Target: a change in volume per atom of 0.46 %, within 0.10 %. Candidates: 12 cadmium-doped crystals that contain silver. Each is calculated in turn with r2SCAN+rVV10 in the unnamed code. Distance to the site's neighbours for each candidate, from earlier calculations:

| candidate | crystal structure | defect | mean distance to neighbours (Å) |
|---|---|---|---|
| Cs2YAgF6 | Fm-3m | Cd-doped, cell of 40 atoms | 2.451 |
| Mg2InAgTe4 | I-42m | Cd-doped, cell of 40 atoms | 2.812 |
| ZrAg5 | P4/mmm | Cd-doped, cell of 24 atoms | 2.974 |
| AgInTe2 | I-42d | Cd-doped, cell of 32 atoms | 2.807 |
| TiAg | P4/nmm | Cd-doped, cell of 32 atoms | 2.924 |
| ZnAg2SiO4 | Pc | Cd-doped, cell of 32 atoms | 2.155 |
| AgGaS2 | I-42d | Cd-doped, cell of 32 atoms | 2.495 |
| Mg2AlAgTe4 | I-42m | Cd-doped, cell of 40 atoms | 2.802 |
| Cs3K2AgSb2 | R-3m | Cd-doped, cell of 32 atoms | 2.714 |
| In3AgP2Se2 | P-4m2 | Cd-doped, cell of 32 atoms | 2.544 |
| Cu2AgPS4 | I-42m | Cd-doped, cell of 32 atoms | 2.516 |
| AlAgO2 | Pna2_1 | Cd-doped, cell of 32 atoms | 2.148 |

For cadmium-doped crystals that contain silver, earlier results indicate that the change in volume per atom is mostly smaller where the distance to the site's neighbours is larger. The search uses this to decide which candidate to try. The search starts with Cd-doped ZnAg2SiO4. The result is 2.02 %. This is too high. The next candidate is Cd-doped Cu2AgPS4, whose distance to the site's neighbours is larger, at 2.516 Å. It gives 3.29 %. For Cd-doped Cu2AgPS4, the value moved the wrong way. The distance to the site's neighbours is not the only factor. The search goes on. Since the result was above the target, I moved to Cd-doped TiAg, with a larger distance to the site's neighbours of 2.924 Å, and got 0.49 %. This is the crystal searched for. The search ends.